Search among crystals that contain phosphorus for a given minimum direct gap

This entry seeks a crystal with a minimum direct gap of 0.635 eV, within 0.100 eV, among 13 crystals that contain phosphorus. Each candidate is calculated in turn with SCAN, using GPAW 26.7.0.

Values of the volume per atom from earlier calculations are given for each candidate in the table below.

```
candidate,volume per atom (Å³)
Al2AsP (P3m1),21.62
Ga2SbP (P-4m2),24.24
BP (wurtzite),11.60
GaInAsP (Pmm2),24.10
BP (zinc blende),11.62
Li3P (P6_3/mmc),14.67
Al2Ga2AsP3 (Amm2),21.04
AlP (wurtzite),20.47
CaZn2P2 (P-3m1),18.86
In2AsP (R3m),26.74
GaAlP2 (P3m1),20.50
Al3As2P (I-4m2),22.02
GaAlP2 (P-4m2),20.49
```

For crystals that contain phosphorus, earlier calculations indicate that the minimum direct gap is mostly smaller where the volume per atom is larger. The selection of candidates follows this trend. The search begins with In2AsP, which gives 0.385 eV. With the result below the target, Ga2SbP follows, having a volume per atom of 24.24 Å³, which is smaller. Its result is 0.410 eV. The value lies below the target, so GaInAsP, whose volume per atom of 24.10 Å³ is smaller, is calculated next, giving 0.633 eV. As the value meets the target of 0.635 eV within the tolerance, the search ends with this crystal.